**Biaxial strain in the (10-10) plane required for a given volume per atom of YZnGaO4 (R3m)**

The task is to determine the biaxial strain in the (10-10) plane at which the volume per atom of YZnGaO4 (R3m) reaches 12.441 Å³, within 0.020 Å³. This is addressed by calculations with PBEsol in VASP. Calculations are available only at the following settings: -1.6, -0.8, 0, +0.8 and +1.6 %.

The starting point is 0 %. The result there is 12.253 Å³. The value so far is too low. Since stretching a crystal usually gives it more volume, the next run uses +0.8 %, which gives 12.346 Å³. Using a linear estimate from the last two runs, the target lies at about +1.62 %. The nearest available setting, +1.6 %, gives 12.439 Å³. This satisfies the tolerance, and the search is concluded.

A summary of the runs, arranged in the order in which they were made, is given in the following table.

| strain (%) | volume per atom (Å³) |
|---|---|
| 0 | 12.253 |
| 0.8 | 12.346 |
| 1.6 | 12.439 |